We asked at which biaxial strain in the (001) plane the mean nearest-neighbour distance of Si2GeN4 (Cc) reaches 1.767 Å, to within 0.001 Å, and answered this with GFN1-xTB calculations in tblite. Only the settings -3, -2, -1 and 0 % are accessible in these calculations.

Starting at 0 %, we obtain 1.780 Å.
Our value is too high. We know that stretching a crystal usually moves its atoms apart, so the next setting to try is -1 %, and it yields 1.773 Å.
Fitting a straight line to the last two points gives an estimate of about -1.9 %. The next run is at the nearest available setting, -2 %, and gives 1.767 Å.
The result falls within the tolerance, which completes the search after three runs.